For Ba2SnO4 (I4/mmm), I determine with PBEsol calculations in VASP 6.6.1 the biaxial strain in the (001) plane at which the minimum optical phonon frequency comes to 94.19 cm⁻¹ within 0.80 cm⁻¹. Calculations were feasible at -1.5, 0, +1.5 and +3 % and at no other setting.

My first run, at 0 %, gives 90.01 cm⁻¹. The value so far falls short of the target. To find the right direction, I make a second run at +1.5 % and find 84.79 cm⁻¹. Drawing a straight line through the two most recent results, I place the target at about -1.2 %. The calculation at -1.5 %, the closest setting available, yields 94.34 cm⁻¹. The result agrees with 94.19 cm⁻¹ within the tolerance, which concluded the search. In total I made three runs.